Search among crystals that contain barium for a given transverse speed of sound

Calculations with r2SCAN+D3(BJ)-ATM in the unnamed code, one candidate at a time, look for a transverse speed of sound of 1.9 km/s within 0.1 km/s among 9 crystals that contain barium. Candidates and their known mean atomic mass:

| candidate | structure | mean atomic mass (u) |
|---|---|---|
| KBa4Bi3O | I4/mcm | 136.82 |
| KBa4Sb3O | I4/mcm | 107.74 |
| Ba2NbAlO6 | P4/mmm | 49.05 |
| KBa4P3O | I4/mcm | 77.48 |
| Ba2TaAlO6 | P4/mmm | 57.86 |
| BaAg2GeSe4 | I222 | 92.70 |
| BaLi2GeSe4 | I-42m | 67.47 |
| Ba2AlSbO6 | P4/mmm | 51.94 |
| BaLiAgGeSe4 | I-4 | 80.08 |

The search is guided by earlier results for crystals that contain barium: where the mean atomic mass is higher, the transverse speed of sound is mostly lower.

The first candidate, Ba2TaAlO6, gives 4.0 km/s.

Above the target, so a higher mean atomic mass is tried next. KBa4Sb3O, at 107.74 u, gives 2.0 km/s.

This crystal is the one looked for, and the search ends here.